From a set of 12 point defects in crystals that contain arsenic, a crystal with a maximum gap near the Fermi level of 1.366 eV is sought, with a tolerance of 0.040 eV. The maximum gap near the Fermi level is computed for one candidate at a time using r2SCAN+D3(BJ)-ATM in the unnamed code.

Values of the change in volume per atom from earlier calculations are available for each candidate and are shown in the table below.

| candidate | crystal structure | defect | change in volume (%) |
|---|---|---|---|
| Al5Ga3AsP7 | R3m | Sn-doped, cell of 48 atoms | 1.061 |
| Al2GaAs2P | Cm | Se-doped, cell of 36 atoms | 0.485 |
| Al5In2As4P3 | R3m | Te-doped, cell of 42 atoms | 1.509 |
| AlAs | zinc blende | Bi-doped, cell of 54 atoms | 1.280 |
| BeSnAsP | Cc | B-doped, cell of 32 atoms | −1.370 |
| Zn2Si2As3P | C2 | Sn-doped, cell of 48 atoms | 1.497 |
| Ga4AsP3 | Amm2 | Ge-doped, cell of 32 atoms | 0.376 |
| Al2GaInAsP3 | Cm | Mg-doped, cell of 48 atoms | 0.577 |
| CdSiAs2 | I-42d | Ga-doped, cell of 40 atoms | −0.190 |
| Al2InAsP2 | P3m1 | Si-doped, cell of 54 atoms | −0.002 |
| Ga5As4P | Cm | Ge-doped, cell of 50 atoms | 0.041 |
| Sb2AsS2 | C2/m | C-doped, cell of 30 atoms | −1.809 |

In earlier results for point defects in crystals that contain arsenic, those with a larger change in volume per atom have mostly shown a larger maximum gap near the Fermi level. The search makes use of this relation when selecting candidates.

The first calculation is carried out for Ga-doped CdSiAs2 and yields a maximum gap near the Fermi level of 0.951 eV. Being below the target, this result points to a crystal with a larger change in volume per atom. Mg-doped Al2GaInAsP3, whose change in volume per atom is 0.577 %, gives 1.618 eV. The straight line through the two latest results reaches the target at a change in volume per atom near 0.287 %. Ge-doped Ga4AsP3, whose change in volume per atom of 0.376 % is the closest among those left, gives 1.329 eV. This crystal is therefore the one sought, and the search ends after three runs.